Finding the pressure that gives Al (fcc) a chosen Drude plasma energy

For Al (fcc), the task is to locate the pressure that gives a Drude plasma energy of 12.57 eV, with a tolerance of 0.01 eV. The runs are done with r2SCAN in VASP 6.6.1. Runs exist for 0, 4, 8 and 16 GPa and for no other settings, so the question has to be answered on this grid.

Our first run is at 0 GPa. It gives 12.34 eV. Since the first run, made at the end of the range, gave a value that was too low, every setting that could raise it lies on the same side. We take 4 GPa next and find 12.37 eV. The direction is right, but the target has not been reached. The next run, at 8 GPa, yields 12.40 eV. The last step went the right way but not far enough, so the next run is at 16 GPa, further on. It gives 12.57 eV. With this value inside the tolerance, the search is complete after four runs.